Crystals that contain titanium: selection of a candidate by density of states near the Fermi level

This search examines 11 crystals that contain titanium for a density of states near the Fermi level of 0.42 states/eV per atom, with a tolerance of 0.02 states/eV per atom. Each candidate is calculated individually with PBE, using VASP.

The candidates and their mean nearest-neighbour distance, as known from earlier calculations, are given in the table below.

| candidate | structure | mean nearest-neighbour distance (Å) |
|---|---|---|
| Zr2TiSe6 | P-3m1 | 2.657 |
| Ti3Ir3Si2Ge | P-6 | 2.507 |
| TiWO5 | Amm2 | 1.896 |
| TiAlCu | I4mm | 2.624 |
| Ti2TaNbRu4 | Pmmm | 2.684 |
| ZrTi3Si2Ge2 | Pmm2 | 2.645 |
| YTiO3 | R-3c | 2.067 |
| TiAl2Rh | P4/mmm | 2.765 |
| ZrTiSi2 | Pmmm | 2.708 |
| YTi3N4 | Pm-3m | 2.217 |
| TiTaN | P4/nmm | 2.219 |

Among crystals that contain titanium, a larger mean nearest-neighbour distance has in earlier results mostly gone with a higher density of states near the Fermi level, and the selection is guided accordingly.

Starting with TiAlCu, one obtains a density of states near the Fermi level of 0.73 states/eV per atom. Since the result is too high, the search moves to a smaller mean nearest-neighbour distance. The candidate YTi3N4, whose mean nearest-neighbour distance is 2.217 Å, gives 0.43 states/eV per atom. The search among the crystals is therefore complete, with this crystal meeting the target of 0.42 states/eV per atom.